How the biaxial strain in the (001) plane sets the density of states near the Fermi level of Mg2Co3Ni3C2 (P-4m2)

Our aim is a density of states near the Fermi level of 0.636 states/eV per atom for Mg2Co3Ni3C2 (P-4m2), within 0.009 states/eV per atom, by choosing the biaxial strain in the (001) plane. We find the right setting through LDA calculations done with VASP. Calculations can be run only at the settings -3, -1.5, 0, +1.5 and +3 %.

We start with +3 % and obtain 0.653 states/eV per atom. Too high at the first, end-of-range setting. That leaves settings on one side only. The next, 0 %, gives 0.560 states/eV per atom. The target lies between the results at 0 % and +3 %, so we try +1.5 %, which lies between them. It gives 0.606 states/eV per atom. At this point the search stops. The results for +1.5 % and +3 %, two adjacent settings, enclose the target of 0.636 states/eV per atom, but neither is within the tolerance, and no setting lies between them. Of the two, +3 % comes closest with 0.653 states/eV per atom. Interpolating linearly, one would expect the target near +2.5 %.

Let us collect the runs from this section in one table, keeping the order in which they were done.

```
strain (%),DOS within 0.2 eV of the Fermi level (states/eV per atom)
3,0.653
0,0.560
1.5,0.606
```